The search seeks, among 14 crystals of four elements, one with an elastic constant C11 of 436.5 GPa to within 20.0 GPa, calculating each candidate in turn with PET-OMat-S in UPET. The table lists the mean nearest-neighbour distance of each candidate as obtained in earlier calculations.

```
candidate    structure  mean nearest-neighbour distance (Å)
ZnCo4NiS8        F-43m                               2.2451
Co6Pt2SiGe3       P3m1                               2.3910
AlCuIrRu          P4mm                               2.5657
Zn2CdHgS4        P-42m                               2.4266
Ca2TiNiO6       P4/mmm                               2.0437
Ti2Nb2VN5         I4mm                               2.1153
Si2GeSn2Pb        P3m1                               2.6699
Zn2Ge2Te3Se     P4/mmm                               2.7752
Hf2CrWN2          P4mm                               2.1686
Ba2InPO6        P4/mmm                               2.0719
Hf4Cr2CN         P-3m1                               2.4146
Zn2Hg2TeS3        P3m1                               2.4941
ZnCd4Te4Se         R3m                               2.7562
ZrNb5CN5          P3m1                               2.2227
```

The choice is guided by earlier results for crystals of four elements, in which the elastic constant C11 is mostly lower where the mean nearest-neighbour distance is larger.

1. The first calculation, of Co6Pt2SiGe3, yields 256.5 GPa.
2. To raise the result, Ti2Nb2VN5, with a smaller mean nearest-neighbour distance of 2.1153 Å, is calculated next: 468.4 GPa.
3. A straight line through the last two results puts the target at a mean nearest-neighbour distance of about 2.1568 Å. Of those left, Hf2CrWN2 comes nearest (2.1686 Å) and gives 435.4 GPa.

It is thus the crystal sought, found after three runs.